The search ran over 11 crystals that contain silicon, looking for a minimum direct gap of 4.67 eV within 0.20 eV. Candidates were calculated one after another with LDA in FLEUR MaX-R8.1. The structures we used had already been relaxed with PBEsol, a different method from the one used here. What we knew going in was the mean atomic mass of each candidate, shown below.

| candidate | mean atomic mass (u) |
|---|---|
| Si2PbC3 (P3m1) | 49.90 |
| Mg2SiGeO6 (R3) | 24.53 |
| SiO2 (P3_221) | 20.03 |
| SnSiO4 (Cmmm) | 35.13 |
| MgSiAs2 (I-42d) | 50.56 |
| ZnSiN2 (R3m) | 30.37 |
| Si5PbN8 (F-43m) | 32.83 |
| Si2SnC3 (P3m1) | 35.15 |
| MgSiSb2 (I-42d) | 73.98 |
| SiO2 (P3_121) | 20.03 |
| VCoSi (half-Heusler) | 45.99 |

We relied on a trend from earlier results for crystals that contain silicon: a higher mean atomic mass mostly came with a smaller minimum direct gap. The first candidate was Si2SnC3, and its minimum direct gap came out as 2.47 eV. With the result below the target, we chose SiO2 (P3_221), which had a lower mean atomic mass at 20.03 u, and got 5.87 eV. The linear estimate from the last two results gave a mean atomic mass of about 25.37 u for the target. Nearest among the rest was Mg2SiGeO6, at 24.53 u, with a result of 4.70 eV. This was the crystal we wanted, so we stopped there.